This report covers a search among 12 crystals of space group P6_3/mmc for a volume per atom of 80.11 Å³ within 0.90 Å³. Each candidate is calculated separately with LDA in VASP.

Candidates and their known mean atomic masses:

```
candidate  mean atomic mass (u)
SnO                        67.4
Rb                         85.5
GaS                        50.9
CaO                        28.0
SiB2                       16.6
CdS                        72.2
BaO                        76.7
Ti2Sn                      71.5
SrO                        51.8
KCl                        37.3
Mg2Zn                      38.0
LaF3                       49.0
```

Guiding rule, from earlier results for crystals of space group P6_3/mmc: the mean atomic mass and the volume per atom mostly rise together, so a higher mean atomic mass points to a larger volume per atom.

Run 1: CdS, 22.75 Å³.

The value falls short of the target. Next is Rb, which has a higher mean atomic mass (85.5 u). Result: 79.80 Å³.

This is the crystal that was looked for, and the search ends.